## Matching a wanted volume per atom within crystals of two elements

I searched 12 crystals of two elements for a volume per atom of 21.0 Å³, allowing 0.8 Å³ either way, calculating one candidate at a time with optPBE-vdW in VASP.

The table below gives the known mean atomic mass of every candidate.

| candidate | structure | mean atomic mass (u) |
|---|---|---|
| TaSe2 | CdI2 type | 112.96 |
| GaP | zinc blende | 50.35 |
| Al2O3 | R-3c | 20.39 |
| InPd | CsCl type | 110.62 |
| HgTe | zinc blende | 164.09 |
| Cu2O | Pn-3m | 47.70 |
| FeI2 | CdI2 type | 103.21 |
| GaP | wurtzite | 50.35 |
| CdO | rock salt | 64.20 |
| InP | zinc blende | 72.90 |
| Mg3Sb2 | P-3m1 | 63.29 |
| BeTe | zinc blende | 68.31 |

The choice of candidates follows earlier results for crystals of two elements: there, those whose mean atomic mass is higher mostly have a volume per atom that is larger as well.

I started with HgTe, whose volume per atom came out as 37.4 Å³.

The result was above the target, so the next run was BeTe, with its lower mean atomic mass of 68.31 u. It gave 23.1 Å³.

That is too high, so I moved to a crystal with a lower mean atomic mass: Mg3Sb2, at 63.29 u. It gave 26.8 Å³.

With Mg3Sb2 the value moved away from the target, which the rule of thumb did not predict. The mean atomic mass is not the whole story, and I continued. Since the result was too high, the next candidate needed a lower mean atomic mass. I chose Cu2O, with 47.70 u, and got 13.5 Å³.

The value lies below the target, so I went on to GaP (zinc blende), whose mean atomic mass is higher (50.35 u). It gave 21.1 Å³.

Since this result is within the tolerance, I stopped here. This is the crystal the search was for.